The task is to find the thickness of a film with (110) faces that brings the band gap of AlP (zinc blende) to 1.40 eV, within 0.05 eV. Each run is a calculation with PBE in PySCF. All crystal structures had been optimized with PBEsol before the calculations. The allowed settings are 3.9, 7.7, 11.6 and 15.5 Å, and no others.

Step 1: run at 15.5 Å. The value is 1.22 eV. A first result below the target at the outermost setting leaves only one direction open. The search therefore turns to 11.6 Å and finds 1.26 eV. The last step went the right way, but not far enough. We continue to 3.9 Å. This gives 2.32 eV. The results at 3.9 Å and 11.6 Å bracket the target. The next run is at 7.7 Å, between the two. This gives 1.43 eV. The result agrees with the target 1.40 eV within the tolerance. We stop after four runs.